For Sb4Te5Se (Cm), the biaxial strain in the (010) plane is to be found at which the density equals 6.211 g/cm³ within 0.008 g/cm³. To this end, a series of calculations is performed in VASP 6.6.1 with r2SCAN+D3(BJ). Runs were possible at -1, -0.5, 0, +0.5 and +1 % only, and the discussion below is confined to these settings.

At 0 %, the initial calculation yields a value of 6.289 g/cm³. At +1 %, the calculation gives 6.207 g/cm³. This setting was selected because the preceding value was too high and because stretching a crystal usually lowers its density. With this result, the target of 6.211 g/cm³ is met within the tolerance, and the search concludes after two runs. By interpolation between the results, the setting for exactly 6.211 g/cm³ is estimated at about +0.951 %.